Tuning the volume per atom of Cd2TeS (P3m1) by biaxial strain in the (0001) plane

Using PET-OMAD-S in UPET, I searched for the biaxial strain in the (0001) plane at which Cd2TeS (P3m1) has a volume per atom of 28.98 Å³, within 0.04 Å³. I can only run the calculation at the following settings: -0.75, 0, +0.75 and +1.5 %.

A first calculation at +1.5 % gives 29.76 Å³. The current value is too high. From physics, stretching a crystal usually gives it more volume. The next setting is therefore +0.75 %, and there the value is 29.50 Å³. The linear estimate from the last two runs is about −0.75 %. I used −0.75 %, the nearest setting available, and it gives 28.99 Å³. The result meets the target of 28.98 Å³ within the tolerance, so the search ends after three runs.